**Finding the share of Te replaced by Se that gives Te (P3_121) its desired band gap**

The aim here is to find the share of Te replaced by Se at which Te (P3_121) attains a band gap of 0.75 eV, to within 0.06 eV. The answer comes from calculations with HSE06@PBE, run in GPAW. Relaxation of the crystal structures preceded these calculations and was carried out with PBE. Calculations are available only at the following settings: 0, 33.3, 66.7, 83.3 and 100 %.

The first run, at 66.7 %, gives 1.03 eV.

The value exceeds the target. Since one point alone gives no direction, a further run follows at 83.3 %, yielding 1.23 eV.

A linear estimate from the two most recent results points to roughly 43 %. The closest setting that can be used is 33.3 %, and it yields 0.75 eV.

This meets the target within the tolerance, and three runs were needed in all.